To determine the share of As replaced by Sb that gives GaAs (zinc blende) a shear modulus of 31.2 GPa (within 0.6 GPa), I performed calculations with PBEsol in the unnamed plane-wave code. The available data are limited to the settings 0, 25, 50, 75 and 100 %.

A first calculation at 0 % yields 43.2 GPa.

I began at one end of the range of settings, and the result there was too high. All remaining candidates lie on the opposite side, so the second run uses 50 %. It gives 35.4 GPa.

Drawing a straight line through the two most recent points, I expect the target at about 77 %. The nearest setting I can use is 75 %, giving 32.6 GPa.

That step was in the right direction but too short. The next run, further on at 100 %, gives 31.0 GPa.

With this result inside the tolerance, no further runs are needed. The search took four runs.

Interpolation between the calculated points places exactly 31.2 GPa at approximately 96.9 %.